**Pressure as a means of adjusting the lattice parameter c of YTaO4 (P-4m2)**

We sought the pressure at which the lattice parameter c of YTaO4 (P-4m2) reaches 5.3460 Å, within 0.0070 Å, using SevenNet-0 calculations in SevenNet 0.13.0. The accessible settings are restricted to 0, 2.5, 5, 7.5 and 10 GPa.

The first run, at 0 GPa, gave 5.3892 Å. So far the result is too high. It is known that pressure usually shortens the lattice parameters. The search therefore moves to 5 GPa. There the value is 5.3098 Å.

A straight line through the last two runs reaches the target at about 2.7 GPa. The nearest available setting is 2.5 GPa, which gave 5.3471 Å. This meets the tolerance. In total, the search required three runs.